Search of crystals of space group P2_1/c for a set value of mean nearest-neighbour distance

This section records a search among 9 crystals of space group P2_1/c for one with a mean nearest-neighbour distance of 2.66 Å, with a tolerance of 0.03 Å. Candidates are calculated one after another with PBE using VASP.

The mean atomic mass of each candidate is already known and is listed below.

| candidate | mean atomic mass (u) |
|---|---|
| CrSe2O6 | 34 |
| HgP2 | 88 |
| HfSe2 | 112 |
| BaSnS2 | 80 |
| AgP2 | 57 |
| Rb2SrPbBr6 | 95 |
| TaAsO | 91 |
| HfS2 | 81 |
| WPbO4 | 76 |

In earlier results for crystals of space group P2_1/c, a larger mean nearest-neighbour distance was mostly found where the mean atomic mass was higher. This relation, limited to crystals of space group P2_1/c, is used to select candidates.

For TaAsO, the first candidate, the mean nearest-neighbour distance comes out at 2.22 Å.

That falls short, so the next candidate is HfSe2, with a higher mean atomic mass of 112 u. The calculation gives 2.66 Å.

The search therefore ends here, after two runs, with this crystal as the answer.